Goal: among 12 films with (11-20) faces, find one with an electron affinity of 3.3 eV within 0.1 eV. The electron affinity is computed with HSE06 in VASP for one candidate after another. The crystal structures were relaxed beforehand with PBEsol. The table below lists the band gap of each candidate from earlier calculations.

```
candidate	crystal structure	film	band gap (eV)
AlGaSbP(11-20)	P3m1	12.3 Å	1.4
BN(11-20)	wurtzite	8.9 Å	5.3
ScInN2(11-20)	–	8 Å, N at the surface	0.9
Zn2TeS(11-20)	P3m1	6.1 Å	3.0
MgCdTe2(11-20)	R3m	6.9 Å	2.6
In2SbAs(11-20)	R3m	4.5 Å	1.9
Mg4SiGe(11-20)	R-3m	4.5 Å	0.9
Ga4AsPN2(11-20)	–	7 Å, P at the surface	1.3
Hg3Te2Se(11-20)	P3m1	4.5 Å	1.9
B2PN(11-20)	R3m	8.7 Å	1.1
Pb2SeS(11-20)	R-3m	10.6 Å	0.5
Ge4SnTe4Se(11-20)	R3m	8.4 Å	1.0
```

Earlier results for films with (11-20) faces show that those with a larger band gap mostly have a smaller electron affinity. This relation guides the choice among the candidates.

1. The first calculation, for B2PN(11-20), gives an electron affinity of 4.2 eV.
2. That is too high, so the next candidate should have a larger band gap. I chose Zn2TeS(11-20), whose band gap is 3.0 eV. It gives 3.1 eV.
3. Linear estimate from the last two results: a band gap of about 2.7 eV. Nearest remaining candidate: MgCdTe2(11-20), with 2.6 eV. Result: 3.3 eV.

The result meets the target value 3.3 eV, so this is the crystal I was looking for.